A search among films that contain aluminium for a given electron affinity

We search 12 films that contain aluminium for an electron affinity of 4.136 eV. The tolerance is 0.040 eV. Candidates are calculated one after the other with revPBE+D3(BJ) in CP2K 2026.2. We used structures relaxed with PBEsol.

The band gap of the candidates, from earlier calculations, is listed below.

```
candidate	crystal structure	film	band gap (eV)
GaAlAs2(11-20)	R3m	12.1 Å	1.0
AlIn4Sb2P3(010)	Cm	6.4 Å	0.5
Al5SbAs4(11-20)	R3m	4.1 Å	1.8
AlGaBP3(010)	Imm2	7.2 Å	0.3
Al2Ga2InAs5(100)	I-4m2	8.1 Å	1.0
La2AlGaO6(100)	I4/m	5.4 Å	3.4
AlIn2Cu3O6(100)	C2/m	21.1 Å	0.2
AlP(110)	zinc blende	15.5 Å	1.3
AlInBAs3(100)	Imm2	3.8 Å	0.6
AlGa2In2P5(11-20)	R3m	6.0 Å	0.6
AlCuTe2(11-20)	P3m1	8.5 Å	0.9
AlGaSbP(11-20)	R3m	8.2 Å	1.0
```

In earlier results for films that contain aluminium, a smaller electron affinity mostly comes with a larger band gap. Candidates are chosen with this in mind.

A first calculation, for AlIn4Sb2P3(010), gives 4.428 eV. This is too high, so a crystal with a larger band gap is next: GaAlAs2(11-20), with 1.0 eV. It gives 4.088 eV. The last two results suggest, by a linear estimate, a band gap of about 0.9 eV. AlCuTe2(11-20) is closest among those left, at 0.9 eV. It yields 4.126 eV. This is the crystal sought. In total, three runs were made.